Task: find, among 9 crystals that contain cadmium, a crystal whose formation energy is -0.37 eV/atom (tolerance 0.08 eV/atom). Method: MACE-MPA-0, program: MACE, one candidate per run.

For each candidate, the volume per atom is already available from previous calculations:

| candidate | volume per atom (Å³) |
|---|---|
| ZnCdHgTe3 (Cm) | 34.4 |
| ZrHfCd2O6 (P4/mmm) | 14.0 |
| MgZnCdTeSe2 (Cmc2_1) | 29.0 |
| Eu3LuCd2Hg2 (P-4m2) | 28.8 |
| HfCdFe2Re2 (Pm) | 15.6 |
| HfCd2SiO6 (Cm) | 11.5 |
| Zn2Cd3GeO6 (P3m1) | 14.9 |
| Cd4Se3S (Pm-3m) | 23.0 |
| CdCu2GeTe4 (P1) | 30.1 |

Within crystals that contain cadmium, earlier results show that candidates with a larger volume per atom mostly have a higher formation energy. The next candidate is chosen accordingly.

We start with Cd4Se3S. The result is -0.49 eV/atom.

The value is below the target. The next candidate, Eu3LuCd2Hg2, has a larger volume per atom of 28.8 Å³ and yields -0.42 eV/atom.

The result is within the tolerance, so this is the crystal that was looked for.